Among 15 crystals of two elements, one with a linear thermal expansion coefficient at 300 K of 4.5 ×10⁻⁶/K, within 0.6 ×10⁻⁶/K, was searched for by calculating candidates one by one with PBEsol in VASP 6.6.1. As a starting point, the following table gives the shear modulus of each candidate from earlier calculations.

```
candidate    structure  shear modulus (GPa)
Sc7Ti            P-6m2                36.02
LuNi2      cubic Laves                60.08
PtRu2        CdI2 type               171.63
TaO              Pm-3m               181.12
Te5Se               P1                21.95
SiC           wurtzite               184.67
CsF          rock salt                10.95
RhIr            P4/mmm               209.19
RhSe2             Pa-3                59.33
YAs          rock salt                54.38
AlCl3             R-3c                34.42
Ir3Ru       Cu3Au type               252.50
YZn5            P6/mmm                58.51
VN             WC type               279.83
LuAl3       Cu3Au type                69.77
```

Earlier results for crystals of two elements show that those with a higher shear modulus mostly have a smaller linear thermal expansion coefficient at 300 K, and this trend guided the choice of candidates. We began with YZn5, whose linear thermal expansion coefficient at 300 K comes out as 17.0 ×10⁻⁶/K. With the value above the target, we turned to RhIr, whose shear modulus is higher at 209.19 GPa, giving 6.8 ×10⁻⁶/K. Assuming a linear relation between the last two points, the target corresponds to a shear modulus of roughly 243.17 GPa. Among the candidates left, Ir3Ru is closest at 252.50 GPa, and it yields 6.2 ×10⁻⁶/K. Being too high, the value calls for a higher shear modulus. For VN, with 279.83 GPa, the result is 4.5 ×10⁻⁶/K. The search among crystals stopped here, with the sought crystal identified after four runs.